**Which of the crystals that contain tellurium has the required bulk modulus?**

Here we search 10 crystals that contain tellurium for a bulk modulus of 53.8 GPa, allowing 0.5 GPa either way. Every calculation is an LDA run in SIESTA, made for one candidate before moving on. The following table lists the volume per atom of the candidates, as found in earlier calculations.

```
candidate	volume per atom (Å³)
SnTe (rock salt)	30.808
AlAuTe2 (I-42d)	29.054
MgCdHgTe3 (P3m1)	33.248
HgCdTe2 (I-42d)	33.484
GeTe (rock salt)	25.969
Sn3TeSeS (P3m1)	26.705
Cd4TeSeS2 (I-42m)	27.005
RuTe2 (Pa-3)	21.864
SnTe2 (P6_3mc)	29.985
AlCd2AgTe4 (I-42m)	31.295
```

Previous results for crystals that contain tellurium suggest that a larger volume per atom generally accompanies a lower bulk modulus. The choice of candidate is guided by this.

1. Starting with HgCdTe2, the calculation gives 49.0 GPa.
2. The result is below the target. The next candidate should have a smaller volume per atom, and MgCdHgTe3, at 33.248 Å³, gives 45.5 GPa.
3. The result for MgCdHgTe3 moved away from the target, against the rule of thumb, so the volume per atom is not all that counts. The search goes on. To bring the value up, we move to AlCd2AgTe4, whose volume per atom of 31.295 Å³ is smaller. Its result is 51.0 GPa.
4. The straight line through the last pair of results reaches the target at a volume per atom of about 30.301 Å³. We therefore take SnTe2, whose volume per atom is 29.985 Å³, and find 53.9 GPa.

This crystal is therefore the one we wanted, found after four runs.